We search 12 crystals of three elements for a volume per atom of 14.72 Å³, within 0.70 Å³, running SevenNet-0 in SevenNet 0.13.0 on a single candidate at each step.

Below, each candidate appears with its known mean atomic mass.

| candidate | structure | mean atomic mass (u) |
|---|---|---|
| AlBiO4 | P-42_1m | 50 |
| V5W3Ge | Fmm2 | 98 |
| Mg5Zn2O7 | I4/mmm | 26 |
| Hf3Ge3N8 | P-6 | 62 |
| LiHF2 | R-3m | 11 |
| FeNiB2 | Pmn2_1 | 34 |
| LiMn2Te4 | spinel | 90 |
| La2MgO4 | I4/mmm | 52 |
| Sc5AlN6 | C2/m | 28 |
| Zn4Bi2S | P4/mmm | 102 |
| Ti3SiO8 | P-4m2 | 25 |
| Si10GeSn | Cm | 39 |

For crystals of three elements, earlier results indicate that the mean atomic mass and the volume per atom mostly rise together. The search therefore picks candidates by their mean atomic mass.

First, we calculate Zn4Bi2S and obtain 25.31 Å³.

This is too high, so the next candidate has a lower mean atomic mass: La2MgO4, at 52 u. It gives 13.84 Å³.

Since the value is too low, the next choice is Hf3Ge3N8, with a higher mean atomic mass of 62 u. The calculation returns 14.90 Å³.

This meets the target of 14.72 Å³, and the search stops after three runs.